Here we look for a crystal with a degree of spin polarisation near the Fermi level of 81 %, within 3 %, among 9 crystals of space group P-62m. One candidate at a time is calculated with r2SCAN using VASP 6.6.1. Here is the mean nearest-neighbour distance of every candidate, taken from earlier calculations:

\begin{tabular}{lr}
\hline
candidate & mean nearest-neighbour distance (Å) \\
\hline
MnRhAs & 2.533 \\
La3TiO6 & 2.135 \\
TiCoGe & 2.454 \\
Y3MnO6 & 2.054 \\
Y3CoO6 & 2.043 \\
MnFeBi & 2.721 \\
Y3TiO6 & 2.063 \\
MnFeAs & 2.429 \\
Y3CrO6 & 2.054 \\
\hline
\end{tabular}

Here a trend helps: among crystals of space group P-62m, a larger mean nearest-neighbour distance mostly goes with a lower degree of spin polarisation near the Fermi level, according to earlier results. This guides which candidate to try next.

The first candidate is MnFeAs, and its degree of spin polarisation near the Fermi level comes out as 39 %.

Because the result is too low, we choose La3TiO6, whose mean nearest-neighbour distance of 2.135 Å is smaller. Its result is 80 %.

That value is close enough to the target of 81 %, and this crystal is the one the search was after. It took two runs.